Tuning the density of InP (wurtzite) by share of In replaced by Al

At what share of In replaced by Al would the density of InP (wurtzite) reach 4.418 g/cm³, within 0.060 g/cm³? Calculations with PBE in VASP were used to find out. Only a fixed set of settings was available for the simulations: 0, 16.7, 50, 83.3 and 100 %.

A first calculation at 83.3 % yielded 2.783 g/cm³. The first value was too low. Without knowing which way to move, we ran a second calculation at 100 %, which gave 2.307 g/cm³. Fitting a straight line to the last two runs gave an estimate of about 26 %. The closest available setting was 16.7 %, and it yielded 4.292 g/cm³. That step went the right way but not far enough, so the next run was at 0 %, further on. It gave 4.580 g/cm³. In the end the target of 4.418 g/cm³ was bracketed but not met. The results for the neighbouring settings 0 % and 16.7 % both fell outside the tolerance, with 16.7 % nearer at 4.292 g/cm³. Joining them with a straight line gave an estimate of about 9 % for the point where the target would be reached.

All of these runs are collected in the following table, in the order they were carried out.

```
share replaced (%)  density (g/cm³)
83.3                          2.783
100                           2.307
16.7                          4.292
0                             4.580
```